The search looks among 8 crystals that contain tellurium for one with a band gap of 2.827 eV ± 0.080 eV. Candidates are calculated one by one with TASK in GPAW 26.7.0. Before the property calculations, each structure was relaxed with PBEsol.

Already available is the mean atomic mass of every candidate, as shown below.

| candidate | structure | mean atomic mass (u) |
|---|---|---|
| Ba3TeO2 | I4/mmm | 95 |
| Y4TeSeO4 | Cmmm | 63 |
| SnTe | rock salt | 123 |
| Mg4TeS3 | Cm | 40 |
| ZnHgTeSe | Pmm2 | 118 |
| Mg2Zn2CdTe5 | Pm | 93 |
| Cd3HgTe4 | P3m1 | 131 |
| ZnCd3Te4 | P-43m | 114 |

For crystals that contain tellurium, earlier results indicate that the band gap is mostly smaller where the mean atomic mass is higher. The choice of candidates follows this trend. The search begins with Ba3TeO2, which gives 2.448 eV. Below target, so the search moves to Mg2Zn2CdTe5, with a lower mean atomic mass (93 u), and obtains 2.669 eV. To bring the value up, Y4TeSeO4 is chosen for its lower mean atomic mass of 63 u. It yields 2.870 eV. This crystal meets the target of 2.827 eV, and the search stops here.